**Picking out one of the crystals of three elements by its formation energy**

The question is which of 10 crystals of three elements has a formation energy of -0.4706 eV/atom, within 0.0900 eV/atom. We calculate the formation energy with PBEsol in GPAW, one candidate at a time. The table gives the mean atomic mass for each candidate, which we have already.

```
candidate     structure  mean atomic mass (u)
Ag2BrCl            Amm2                  82.8
La2Be3P4          P-6m2                  47.6
TiPdGe     half-Heusler                  75.6
KTiO3              P4mm                  27.0
Sr3PbF8           Pm-3m                  51.8
Li6CoBi2          P-62m                  57.6
Hg3AsP            P-6m2                 141.5
Al2CuAu           P-3m1                  78.6
Ag4Cl3F          P4/mmm                  69.6
WGe3O8               C2                  44.1
```

Earlier results for crystals of three elements show that those with a higher mean atomic mass mostly have a higher formation energy. That gives us a way to choose the next candidate.

The first candidate is Al2CuAu, which gives -0.2195 eV/atom.

The result is above the target, so we pick a crystal with a lower mean atomic mass, namely Ag4Cl3F at 69.6 u, and get -0.5191 eV/atom.

This result falls within the tolerance, which makes this crystal the one being looked for.